Matching a wanted shear modulus for NaF (rock salt) by adjusting the share of F replaced by H

The task is to find the share of F replaced by H that puts the shear modulus of NaF (rock salt) at 25.43 GPa, with a tolerance of 0.60 GPa. We calculate with PBEsol, using Quantum ESPRESSO. The available settings are 0, 25, 50, 75 and 100 %. There are no runs at any other setting.

First run, at 100 %: 20.51 GPa.

We started at one end of the settings and landed too low. So the search continues on the only side left, with 50 %, giving 25.48 GPa.

This lies within the tolerance of the target, and the search is done.

If we interpolate between runs, the value 25.43 GPa falls at about 50.5 %.